Question: which of 13 crystals of space group I4/mcm has a formation energy of -0.9882 eV/atom, within 0.1000 eV/atom? We calculate the formation energy with PBE in Quantum ESPRESSO 7.5, one candidate at a time. For every candidate, the mean nearest-neighbour distance is available from earlier calculations. They are listed below.

```
candidate  mean nearest-neighbour distance (Å)
W2Ge                                      2.59
Tl2Au                                     3.06
LaLuO3                                    2.22
KGe2Br5                                   2.71
AlTlCl4                                   2.54
NaAuF4                                    2.06
Al3Mo5                                    2.57
MgZrO3                                    2.12
Al2Cu                                     2.54
LuYO3                                     2.17
AgAuF4                                    2.08
TlTe                                      3.29
MgGeO3                                    1.95
```

Among crystals of space group I4/mcm, a larger mean nearest-neighbour distance has mostly gone with a higher formation energy in earlier results, so the search uses that.

MgGeO3 first. Its formation energy is -1.8027 eV/atom. The value falls short. A larger mean nearest-neighbour distance should help, so LuYO3, at 2.17 Å. It gives -3.2745 eV/atom. The result for LuYO3 moved away from the target, against the rule of thumb. So the mean nearest-neighbour distance is not all that counts. The search goes on. Since that is too low, we pick a crystal with a larger mean nearest-neighbour distance, namely Tl2Au at 3.06 Å. It gives -0.0238 eV/atom. A linear estimate puts the required mean nearest-neighbour distance at about 2.80 Å. Among the remaining crystals KGe2Br5, at 2.71 Å, is nearest. Its result is -0.9586 eV/atom. That matches the target of -0.9882 eV/atom, so this crystal is the one, found after four runs.